Al3InAs4 (P-43m) and the strain along [001] under uniaxial stress needed for a target band gap

At which strain along [001] under uniaxial stress does the band gap of Al3InAs4 (P-43m) reach 2.11 eV, within 0.01 eV? Calculations with GLLB-SC in GPAW 26.7.0 answer this. The atomic positions and cell shapes are relaxed beforehand with PBE. We can compute the crystal only at 0, +0.75, +1.5 and +2.25 %.

We start at +2.25 % and obtain 2.01 eV. No setting lies past the first one, and that first run gives a value that is too low. The search therefore turns to the remaining side and tries +1.5 %, which produces 2.06 eV. Drawing a straight line through the two latest points puts the target near +0.75 %. At +0.75 %, the nearest setting we can use, the value is 2.10 eV. That meets the target of 2.11 eV within the tolerance, so no further runs are needed.

For reference, the table gathers all of these runs in the order they happened.

```
strain (%)  band gap (eV)
2.25                 2.01
1.5                  2.06
0.75                 2.10
```